Screening crystals of two elements for density of states near the Fermi level

Among 9 crystals of two elements, one with a density of states near the Fermi level of 0.289 states/eV per atom within 0.040 states/eV per atom is sought. Candidates are calculated one after another using LDA+SOC in GPAW 26.7.0. The geometries used here come from an earlier relaxation with PBEsol. For each candidate, the mean atomic mass is available in advance:

```
candidate,mean atomic mass (u)
HfZn2 (cubic Laves),103.1
MgBe3 (P-6m2),12.8
HfN (rock salt),96.2
AgC6 (P6/mmm),25.7
HfV2 (cubic Laves),93.5
TiC (rock salt),29.9
Ga3Ni2 (P-3m1),65.3
ZrC (rock salt),51.6
Ge7C (P3m1),65.1
```

Earlier calculations on crystals of two elements indicate that mean atomic mass and density of states near the Fermi level mostly rise together: a higher mean atomic mass usually accompanies a higher density of states near the Fermi level. The candidates are chosen accordingly. The initial calculation, for AgC6, yields 0.128 states/eV per atom. As the result falls short of the target, the next candidate has a higher mean atomic mass. This is TiC, at 29.9 u, which gives 0.149 states/eV per atom. A result below the target calls for a crystal with a higher mean atomic mass. The next candidate, Ge7C (65.1 u), gives 0.077 states/eV per atom. Against the expected trend, Ge7C gives a result further from the target. The mean atomic mass is evidently not the only factor, and the search goes on. Since the result is too low, Ga3Ni2 is chosen next for its higher mean atomic mass (65.3 u). Its calculation yields 0.275 states/eV per atom. The result matches the target of 0.289 states/eV per atom within the tolerance, so this is the crystal that was looked for.